Looking through crystals of space group C222_1 for a given volume per atom

Our task is to find, among 14 crystals of space group C222_1, a crystal with a volume per atom of 25.52 Å³, within 0.80 Å³. Each candidate gets its own PBEsol calculation in the unnamed plane-wave code.

The mean atomic mass is known for each crystal, and we list it below:

\begin{tabular}{lr}
\hline
candidate & mean atomic mass (u) \\
\hline
NaLiAl2O4 & 18.5 \\
Ga2CuPSeS & 57.5 \\
SiSe2 & 62.0 \\
SnSiO4 & 35.1 \\
AlPO4 & 20.3 \\
GeSe2 & 76.9 \\
GeO2 & 34.9 \\
SiCO4 & 17.3 \\
NaLiGa2Se4 & 60.7 \\
SiO2 & 20.0 \\
MgZnHgTe3 & 112.2 \\
AlGa2AsP2 & 50.5 \\
Mg2CdHg2Te5 & 120.0 \\
NaLiAl2S4 & 26.5 \\
\hline
\end{tabular}

Here the mean atomic mass helps us. For crystals of space group C222_1, earlier results show that a higher mean atomic mass mostly means a larger volume per atom, so we pick candidates accordingly.

1. We start with GeSe2, and its volume per atom comes out at 29.67 Å³.
2. Since we're above the target, we try Ga2CuPSeS, with its lower mean atomic mass of 57.5 u. It gives 19.92 Å³.
3. The linear estimate from our last two results points to a mean atomic mass of about 68.6 u. We take SiSe2, nearest at 62.0 u, and get 27.90 Å³.
4. That is too high, so we pick a crystal with a lower mean atomic mass: NaLiGa2Se4, at 60.7 u, which gives 25.47 Å³.

This crystal meets 25.52 Å³, and we need to look no further.